To establish the strain along [11-20] under uniaxial stress that gives Se (P3_221) a volume per atom of 24.616 Å³ (tolerance 0.030 Å³), a series of PBE+D3(BJ) calculations was performed with VASP. Runs are available at -1.5, 0, +1.5 and +3 % and at no other settings.

We began at 0 %, which yielded 24.432 Å³. The value obtained so far was too low. Since stretching a crystal usually gives it more volume, the next run used +3 %, which gave 24.811 Å³. From a linear estimate through the last two runs, the target should be reached at roughly +1.5 %. At +1.5 %, the closest accessible setting, the value was 24.627 Å³. The result is within the tolerance, and no further runs were needed. In total the search took three runs.